**Finding the share of O replaced by S that gives MgAl2O4 (Cmcm) a chosen lattice parameter c**

At which share of O replaced by S does the lattice parameter c of MgAl2O4 (Cmcm) reach 9.431 Å, within 0.003 Å? This section answers the question with r2SCAN calculations in the unnamed code. The set of allowed settings is limited to 0, 2.5, 4.17 and 6.25 %.

At 2.5 %, the first run gives a value of 9.395 Å.

The value is below the target. With only one run, the direction is not yet known, so we try 6.25 % next, which gives 9.429 Å.

With this result close enough to 9.431 Å, the search ends after two runs.